Here we look for the biaxial strain in the (110) plane at which the band gap of AlGaCdS4 (I-4) equals 3.30 eV, within 0.01 eV, based on HSEsol calculations in VASP. Before these calculations, all structures had been relaxed with PBEsol. Runs are available only at the following settings: -3, -2, -1 and 0 %.

The first calculation is done at 0 % and comes out at 3.47 eV. A first run at the edge of the range gave too high a value. There is nothing further out to try, so the search moves inward to -2 %, which yields 3.39 eV. Going the same way a bit further, the run at -3 % gives 3.30 eV. That falls within the tolerance, which completes the search in three runs.